**Crystals of space group F-43m: search by band gap**

The goal is to find, among 10 crystals of space group F-43m, one with a band gap of 3.72 eV ± 0.10 eV. Each candidate is calculated with PBE in CP2K. For all candidates, the mean atomic mass is known in advance:

```
candidate,mean atomic mass (u)
BaSrTiPbO6,57.60
BaSrTiSnO6,48.75
HfPd5,118.43
NiCuRh4S8,56.45
InAlSb2,96.33
CaZrSnPbO6,55.32
BaCaZrSnO6,48.33
MnGaPtOs,127.49
InNiPd2,96.59
InCu2Au,109.72
```

For crystals of space group F-43m, earlier results link a higher mean atomic mass to a smaller band gap in most cases. This trend guides which candidate is tried next.

1. For BaSrTiPbO6, the first candidate, the calculated band gap is 1.24 eV.
2. That is too low, so a crystal with a lower mean atomic mass comes next: BaSrTiSnO6, with a mean atomic mass of 48.75 u. It gives 2.54 eV.
3. The result is below the target. We move to a lower mean atomic mass and try BaCaZrSnO6 (48.33 u), which gives 3.79 eV.

The search therefore ends here, with this crystal as the one sought.